The task is set for NbRh3 (Cu3Au type). At which biaxial strain in the (111) plane does its mean nearest-neighbour distance come to 2.6815 Å, within 0.0040 Å? Calculations with r2SCAN+SOC in the unnamed code are used to answer this. Calculations can be carried out at -3, -2, -1 and 0 %, and at no other settings.

The search is started at -3 %. The result is 2.6522 Å.

The present value is too low. The side to search is set by a known relation: stretching a crystal usually moves its atoms apart. Accordingly -2 % is used. It yields 2.6795 Å.

The target of 2.6815 Å is met at -2 %, with 2.6795 Å. All together, two runs were needed.